Using r2SCAN in VASP, we search for the biaxial strain in the (0001) plane that gives SiGe3 (P3m1) a density of 4.70 g/cm³, within 0.01 g/cm³. At settings other than -1.5, -0.75, 0, +0.75 and +1.5 %, no runs could be done.

At 0 %, the first calculation gives 4.64 g/cm³. Up to this point the value was too low. It is known that stretching a crystal usually lowers its density, so the search moved to −0.75 % and obtained 4.70 g/cm³. This meets the target within the tolerance, which ended the search.